The aim is to find the strain along [0001] under uniaxial stress at which the mean nearest-neighbour distance of GaInAsN (P3m1) reaches 2.1321 Å, within 0.0007 Å. This is determined by a series of PBEsol calculations in VASP 6.6.1. Calculations are available only at the following settings: 0, +1, +2 and +3 %.

Starting at +2 %, one obtains 2.1381 Å. The result up to this point is too high. Given that stretching a crystal usually moves its atoms apart, the setting +1 % is examined next. It gives 2.1343 Å.

A linear estimate from the last two runs places the target near +0.4 %. The closest setting available is 0 %, which yields 2.1307 Å. Although 2.1321 Å lies between the results for 0 % and +1 %, which are adjacent among the available settings, neither result falls within the tolerance. Of the two, 0 % comes closest, with 2.1307 Å. Interpolating linearly gives an estimate of about +0.4 %.